One of 15 crystals of space group P6_3mc is to be identified whose volume per atom comes to 24.61 Å³, within 0.50 Å³. The candidates are calculated in turn with r2SCAN+D3(BJ) in the unnamed plane-wave code.

The following table lists the candidates together with the mean atomic mass of each, already known.

| candidate | mean atomic mass (u) |
|---|---|
| HfGeO4 | 52.5 |
| GaInS2 | 62.2 |
| NbBiC2 | 81.5 |
| In2SeS | 85.2 |
| MgS | 28.2 |
| CuCSN | 30.4 |
| CuSeCN | 42.1 |
| ZrSeS | 67.4 |
| SiGeO4 | 27.5 |
| BiTeBr | 138.8 |
| Ga2TeSe | 86.5 |
| VBiC2 | 71.0 |
| GaIn3N4 | 58.8 |
| ZnIn2S4 | 60.5 |
| NiS2 | 40.9 |

The selection relies on a trend found earlier for crystals of space group P6_3mc: a higher mean atomic mass mostly accompanies a larger volume per atom.

The first candidate is In2SeS, whose volume per atom comes out as 28.06 Å³.

Being above the target, the result points to a crystal with a lower mean atomic mass. For ZrSeS, with 67.4 u, the calculation gives 24.43 Å³.

This is the crystal that was looked for, and the search stops here.